Calculations with PBE, performed in VASP 6.6.1, are used to find the strain along [010] under uniaxial stress at which Ca2ZnPt (Amm2) has a volume per atom of 24.75 Å³, allowing a deviation of 0.02 Å³. Calculations are available only at the settings -1.6, -0.8, 0, +0.8 and +1.6 %.

Starting at 0 %, the calculation produces 24.85 Å³.

The value so far is too high. Since stretching a crystal usually gives it more volume, the next run used -1.6 %, which gave 24.70 Å³.

A linear estimate from the last two results places the target near -1.07 %. The closest setting that can be used is -0.8 %, and it yields 24.78 Å³.

No setting satisfies the tolerance in this case. The results for -1.6 % and -0.8 %, which are neighbours among the available settings, bracket the target of 24.75 Å³ without either coming close enough. The best of them is -0.8 %, with 24.78 Å³. On a straight line between the two results, the target corresponds to about -1.10 %.